Find one of 8 crystals of space group P-4m2 whose Young's modulus is 183.6 GPa, within 3.0 GPa. You compute the candidates one after another using revPBE in SIESTA 5.4.2.

We start from known values. The next table gives the volume per atom of each candidate from earlier work.

| candidate | volume per atom (Å³) |
|---|---|
| Ge3C | 18.313 |
| InAlN2 | 13.369 |
| InBN2 | 10.423 |
| InBP2 | 18.601 |
| Al2PN | 15.341 |
| ScInN2 | 15.739 |
| SiGe3 | 23.987 |
| GaBP2 | 16.363 |

Past results for crystals of space group P-4m2 guide the search. In these crystals a larger volume per atom mostly means a lower Young's modulus.

The first candidate is Ge3C, and its Young's modulus comes out as 139.1 GPa. The value is too low. Next is ScInN2, whose volume per atom of 15.739 Å³ is smaller, and the result is 117.0 GPa. With ScInN2, the value moves the wrong way. The volume per atom does not tell the whole story, so you keep searching. Since the value falls short of the target, InBN2 comes next, with a smaller volume per atom of 10.423 Å³. It gives 264.6 GPa. The last two points suggest, on a straight line, a volume per atom of roughly 13.340 Å³. Among the remaining crystals InAlN2 is closest, at 13.369 Å³. Its result is 184.0 GPa. That matches the target of 183.6 GPa, and the search ends after four runs.